We want to find the pressure at which TiCu (P4/nmm) has a Fermi velocity of 4.08 ×10⁵ m/s, within 0.02 ×10⁵ m/s. The runs are done with PBE in SIESTA. Keep in mind that calculations are available only at 0, 4, 8 and 16 GPa, so the answer has to be one of these settings.

The first run, at 0 GPa, gives 3.74 ×10⁵ m/s. A value that is too low at an extreme setting leaves only one direction open. Accordingly, 8 GPa was examined next, and it gave 3.94 ×10⁵ m/s. Drawing a straight line through the last two results, we expect the target at about 13.6 GPa. The nearest setting we can use is 16 GPa, and it gives 4.09 ×10⁵ m/s. The target is met within the tolerance, and the search is complete.